Which of 12 crystals of two elements has a density of states near the Fermi level of 0.501 states/eV per atom, within 0.010 states/eV per atom? The density of states near the Fermi level is calculated one candidate at a time with r2SCAN in the unnamed code. The crystal structures were relaxed beforehand with rVV10.

The candidates and their known mean atomic mass are listed here.

| candidate | mean atomic mass (u) |
|---|---|
| Ge2Pb3 (R-3m) | 153.37 |
| FeI2 (CdI2 type) | 103.21 |
| Ge2C3 (R-3m) | 36.26 |
| Sn2C3 (R-3m) | 54.69 |
| PtSe2 (CdI2 type) | 117.67 |
| SiC (P-6m2) | 20.05 |
| Bi3As (Cm) | 175.47 |
| Si2C3 (R-3m) | 18.44 |
| Sn2C3 (R3m) | 54.69 |
| GeTe (zinc blende) | 100.11 |
| In3Ge2 (R-3m) | 97.94 |
| Ge2C3 (R3m) | 36.26 |

Among crystals of two elements, earlier results link a higher mean atomic mass to a higher density of states near the Fermi level in most cases. We use this to choose.

Ge2C3 (R-3m) is calculated first. The density of states near the Fermi level is 0.151 states/eV per atom. Too low. Next is GeTe, whose mean atomic mass is higher at 100.11 u. The result is 0.132 states/eV per atom. Contrary to the rule of thumb, the result for GeTe moved away from the target. The mean atomic mass is not the only factor here. We go on. To bring the value up, a crystal with a higher mean atomic mass is chosen. This is Ge2Pb3 (153.37 u), which gives 0.494 states/eV per atom. This crystal is the one that was looked for.